The question addressed here is which pressure brings the lattice parameter a of Na2NbNO6 (R32) to 5.692 Å, to within 0.020 Å, and it is answered by a series of SevenNet-l3i5 calculations with SevenNet. Runs are available at 0, 2.5, 5, 7.5 and 10 GPa and at no other setting.

The search opens with a run at 5 GPa, which gives 5.470 Å.

As the current result is too low and pressure usually shortens the lattice parameters, the search continues on the side this indicates, with 0 GPa. That run gives 5.704 Å. This lies within the tolerance around the target of 5.692 Å, so the search ends here after two runs.